Among 12 crystals of space group I-4, we look for one with a minimum direct gap of 2.835 eV, within 0.100 eV, calculating the minimum direct gap with mBEEF in VASP 6.6.1 for one candidate at a time. We start from the mean nearest-neighbour distance values of the candidates, which earlier calculations have already provided.

```json
[
  {"candidate": "GaAuSnS4", "mean nearest-neighbour distance (Å)": 2.339},
  {"candidate": "NaGaSnS4", "mean nearest-neighbour distance (Å)": 2.367},
  {"candidate": "HfSnS4", "mean nearest-neighbour distance (Å)": 2.386},
  {"candidate": "SiGeO4", "mean nearest-neighbour distance (Å)": 1.634},
  {"candidate": "GaAgSnS4", "mean nearest-neighbour distance (Å)": 2.348},
  {"candidate": "Cd2SiSnP4", "mean nearest-neighbour distance (Å)": 2.367},
  {"candidate": "Be2GeSnAs4", "mean nearest-neighbour distance (Å)": 2.325},
  {"candidate": "SiPbO4", "mean nearest-neighbour distance (Å)": 1.696},
  {"candidate": "HfZnCu2Se4", "mean nearest-neighbour distance (Å)": 2.452},
  {"candidate": "LiGaSnS4", "mean nearest-neighbour distance (Å)": 2.324},
  {"candidate": "TiSiO4", "mean nearest-neighbour distance (Å)": 1.642},
  {"candidate": "BeAg2GeS4", "mean nearest-neighbour distance (Å)": 2.245}
]
```

We are guided by earlier results for crystals of space group I-4, in which a larger mean nearest-neighbour distance mostly came with a smaller minimum direct gap.

1. We begin with TiSiO4, whose minimum direct gap comes out at 4.856 eV.
2. The value lies above the target, so we move to BeAg2GeS4, whose larger mean nearest-neighbour distance of 2.245 Å should help. It gives 2.107 eV.
3. To bring the result up, we pick a crystal with a smaller mean nearest-neighbour distance, namely SiPbO4 (1.696 Å), and obtain 2.783 eV.

This is within the tolerance of the target value, so this crystal is the one we were looking for, found after three runs.